### Ga2In3Sb4As (R3m): adjusting biaxial strain in the (0001) plane to reach a given mean nearest-neighbour distance

Target: a mean nearest-neighbour distance of 2.6787 Å for Ga2In3Sb4As (R3m), to within 0.0010 Å, by varying the biaxial strain in the (0001) plane. Calculations were done with PBEsol in VASP 6.6.1. Only -2.4, -1.6, -0.8 and 0 % can be used as settings for the runs.

Starting at -1.6 %, we obtain 2.6703 Å.

Because stretching a crystal usually moves its atoms apart, a result that is too low calls for a move towards 0 %. That run gives 2.6869 Å.

Drawing a straight line through the last two results suggests about -0.79 %. The nearest setting we can use is -0.8 %, giving 2.6787 Å.

That meets the tolerance, and the search finishes after three runs.

Every run mentioned above appears in the table that follows, listed in order of calculation.

\begin{tabular}{lr}
\hline
strain (\%) & mean nearest-neighbour distance (Å) \\
\hline
-1.6 & 2.6703 \\
0 & 2.6869 \\
-0.8 & 2.6787 \\
\hline
\end{tabular}